Among 10 crystals of space group I4/mcm, a crystal with a mean nearest-neighbour distance of 2.14 Å ± 0.01 Å is sought. Candidates are calculated one by one with rigid-ion Morse in LAMMPS. The following table gives the mean atomic mass, known beforehand, for every candidate.

```json
[
  {"candidate": "CaZrO3", "mean atomic mass (u)": 35.9},
  {"candidate": "Ba3GeO5", "mean atomic mass (u)": 62.7},
  {"candidate": "CaSnO3", "mean atomic mass (u)": 41.4},
  {"candidate": "ZrZnO3", "mean atomic mass (u)": 40.9},
  {"candidate": "TiZnO3", "mean atomic mass (u)": 32.2},
  {"candidate": "MgZrO3", "mean atomic mass (u)": 32.7},
  {"candidate": "MgSnO3", "mean atomic mass (u)": 38.2},
  {"candidate": "BaZrO3", "mean atomic mass (u)": 55.3},
  {"candidate": "BaSnO3", "mean atomic mass (u)": 60.8},
  {"candidate": "MgTiO3", "mean atomic mass (u)": 24.0}
]
```

The selection uses a trend seen in earlier results for crystals of space group I4/mcm: a higher mean atomic mass mostly comes with a larger mean nearest-neighbour distance.

Starting with CaZrO3 gives 2.16 Å.

This is too high, so a crystal with a lower mean atomic mass is next: MgZrO3, with a mean atomic mass of 32.7 u. It gives 2.13 Å.

This is within the tolerance of the target, so this crystal is the one sought.